Tuning the band gap of BaSrZr2O6 (P4/mmm) through the shear strain between [100] and [001]

The aim of this part of the work was to locate the shear strain between [100] and [001] for which the band gap of BaSrZr2O6 (P4/mmm) equals 5.664 eV within a tolerance of 0.020 eV. The calculations were carried out with PBE0@PBE in GPAW 26.7.0. Structural relaxation had been carried out separately with PBEsol before the properties were computed. Since runs are possible only at 0, +2.25, +4.5 and +6.75 %, the answer is restricted to these values.

The first calculation, at 0 %, gives 5.838 eV. With the first run at the edge of the range giving too high a value, the search could continue in one direction only, and the run at +2.25 % then gave 5.748 eV. A straight line through the last two results reaches the target at about +4.4 %. The nearest available setting is +4.5 %, which gives 5.651 eV. This is close enough to the target of 5.664 eV to fall within the tolerance, which ended the search.